# Following the density of BaTiO3 (P4mm) as the strain along [001] under uniaxial stress changes, up to the target value

Using SevenNet-0+D3(BJ) in SevenNet, we look for the strain along [001] under uniaxial stress that brings the density of BaTiO3 (P4mm) to 5.891 g/cm³, within 0.008 g/cm³. Keep in mind, though, that runs are possible at -1.2, 0, +1.2 and +2.4 % and nowhere in between.

Beginning at 0 %, the result is 5.907 g/cm³. What we have so far is too high. Physics helps here: stretching a crystal usually lowers its density. Following that, the next setting is +1.2 %, and it gives 5.865 g/cm³. The target of 5.891 g/cm³ lies between the results for the neighbouring settings 0 % and +1.2 %, and since there is nothing available between them and neither result is within the tolerance, no setting meets the target. The closest is 0 %, with 5.907 g/cm³. A straight line between the two would hit the target at about +0.5 %.